## Search over biaxial strain in the (11-20) plane for a target mean nearest-neighbour distance of TaNbAg2O6 (R3)

At which biaxial strain in the (11-20) plane does the mean nearest-neighbour distance of TaNbAg2O6 (R3) come to 2.021 Å? The tolerance is 0.001 Å. Runs are done with CHGNet 0.3.0 in the chgnet package. The choice is limited to 0, +0.8, +1.6 and +2.4 %. Runs at other settings are not possible.

First setting +1.6 %. The value comes out as 2.024 Å. The value lies above the target. A second run at +2.4 % should show the direction. It gives 2.020 Å. The target was 2.021 Å. This result is within the tolerance. No further runs are needed.